We want to find which of 12 crystals of two elements has a density of 6.2 g/cm³, within 0.3 g/cm³. We calculate the density for one candidate at a time with r2SCAN in VASP 6.6.1. The table below lists the known mean atomic mass of each candidate.

\begin{tabular}{lrr}
\hline
candidate & structure & mean atomic mass (u) \\
\hline
Ti3Cu4 & I4/mmm & 56.8 \\
TiRu & CsCl type & 74.5 \\
BiO2 & C2/c & 80.3 \\
Si3P4 & P-43m & 29.7 \\
PdSi & P2\_13 & 67.3 \\
NbRu & CsCl type & 97.0 \\
SnO2 & P6\_322 & 50.2 \\
TeO3 & R-3c & 43.9 \\
TiMo & Cmmm & 71.9 \\
AgAu & P4/nmm & 152.4 \\
Al8Mo3 & C2/m & 45.8 \\
Nb5Ge3 & I4/mcm & 85.3 \\
\hline
\end{tabular}

Earlier results show a trend for crystals of two elements. When their mean atomic mass is higher, their density is mostly higher as well, so I let this guide the choice. We begin the search with TiMo. Its density comes out as 7.5 g/cm³. With the result above the target, we turn to a lower mean atomic mass. The candidate Ti3Cu4 has a mean atomic mass of 56.8 u and gives 6.9 g/cm³. The last two results suggest, by a straight line, a mean atomic mass of about 39.2 u for the target. Among the candidates left, TeO3 (43.9 u) is nearest, and its result is 6.3 g/cm³. The search stops here, after three runs, because this crystal meets the target closely enough.